Calculations with mBEEF in VASP are carried out on 11 crystals of four elements, one at a time, to find one with a band gap of 1.9 eV, within 0.1 eV. The geometries were taken from an earlier relaxation carried out with r2SCAN. For all candidates, the mean atomic mass is available in advance. The values are as follows.

\begin{tabular}{lr}
\hline
candidate & mean atomic mass (u) \\
\hline
InGaZnO4 (R3m) & 44.85 \\
YSc2InN4 (Cm) & 43.71 \\
NaLuRhSb (F-43m) & 105.66 \\
Cu2ZnSnS4 (P-42c) & 54.93 \\
Ga5SbP2N2 (R3m) & 56.03 \\
Zn2Cd2TeS3 (R3m) & 72.42 \\
TaNb2WC2 (P3m1) & 95.77 \\
Sc2AlInN4 (Cm) & 35.97 \\
LaZnPO (R-3m) & 62.82 \\
CaLaPO (R-3m) & 56.49 \\
TaNb2MoC2 (P3m1) & 81.12 \\
\hline
\end{tabular}

Previous calculations on crystals of four elements show a tendency for the band gap to be smaller when the mean atomic mass is higher. This tendency informs the choice of the next candidate.

1. The first candidate is Cu2ZnSnS4, whose band gap comes out as 0.5 eV.
2. The value lies below the target. The search therefore moves to YSc2InN4, whose mean atomic mass of 43.71 u is lower, and obtains 1.5 eV.
3. Fitting a straight line to the last two points gives a mean atomic mass of roughly 39.22 u for the target. Among the candidates left, Sc2AlInN4, with 35.97 u, is closest. Its result is 1.8 eV.

This crystal is therefore the one sought, and the search ends after three runs.